## Screening crystals that contain yttrium by transverse speed of sound

Among 14 crystals that contain yttrium, we look for one with a transverse speed of sound of 2.004 km/s within 0.100 km/s, calculating the transverse speed of sound with LDA in SIESTA for one candidate at a time. Earlier calculations give the volume per atom of each candidate, as the following table lists.

| candidate | structure | volume per atom (Å³) |
|---|---|---|
| YSc2InN4 | P4/mmm | 12.168 |
| YScN2 | P4/mmm | 12.588 |
| YSe | zinc blende | 30.776 |
| YAsO4 | I4_1/amd | 12.789 |
| YRh | CsCl type | 18.912 |
| LiYTe2 | R-3m | 26.817 |
| LiYCu4 | F-43m | 13.928 |
| Y2GaInN4 | P2/m | 12.466 |
| Li2Y | cubic Laves | 21.816 |
| YZn | R-3m | 22.872 |
| Y2PN | P4/mmm | 17.916 |
| YSc2InN4 | I-4m2 | 12.136 |
| YNiBi | half-Heusler | 21.183 |
| YZn | CsCl type | 20.601 |

Earlier results for crystals that contain yttrium show that those with a larger volume per atom mostly have a lower transverse speed of sound. This guides the choice of candidates. The first candidate is YZn (R-3m), and its transverse speed of sound comes out as 1.889 km/s. This is too low, so we turn to a crystal with a smaller volume per atom: Li2Y, with 21.816 Å³, which gives 2.006 km/s. The result matches the target within the tolerance, which identifies this crystal as the one sought.